This search asks which of 12 crystals that contain magnesium reaches a formation energy of −1.5528 eV/atom, within 0.0800 eV/atom. We use SevenNet-l3i5 in SevenNet 0.13.0 and calculate one candidate at a time. The following table gives, for each candidate, the volume per atom found in earlier calculations.

```
candidate	structure	volume per atom (Å³)
MgGa2O4	spinel	10.79
Mg2Zn2HgTe5	R3m	33.03
Mg2GaNi3	R-3m	13.93
MgGeO3	Pnma	9.55
Rb2LuYMg8Sb8	C2/m	30.20
MgZn2O3	P-3m1	10.00
Mg6BiSbAs2	Ama2	27.47
LiMg2Au	Heusler	17.87
Mg8SeS7	P3m1	23.58
Mg2TiGeO6	C2/m	9.74
Mg3ZnO4	Cmmm	9.79
MgZn6CdO8	Cm	12.91
```

Among crystals that contain magnesium, earlier results show that the formation energy is mostly higher when the volume per atom is larger. This guided which candidate we tried. We start with MgZn2O3. Its formation energy is −1.7675 eV/atom. That lies below the target, so we move to MgGa2O4, which has a larger volume per atom of 10.79 Å³. The calculation gives −2.1290 eV/atom. The result for MgGa2O4 moved away from the target, against the rule of thumb. So the volume per atom is not all that counts, and we continue the search. We need to bring the value up, so the next crystal should have a larger volume per atom. We pick LiMg2Au (17.87 Å³) and get −0.4704 eV/atom. From a linear estimate based on the last two results, a volume per atom of about 13.25 Å³ should reach the target. The best match left is MgZn6CdO8, at 12.91 Å³, which gives −1.5211 eV/atom. With −1.5211 eV/atom, MgZn6CdO8 is a crystal that meets the target. That took four runs.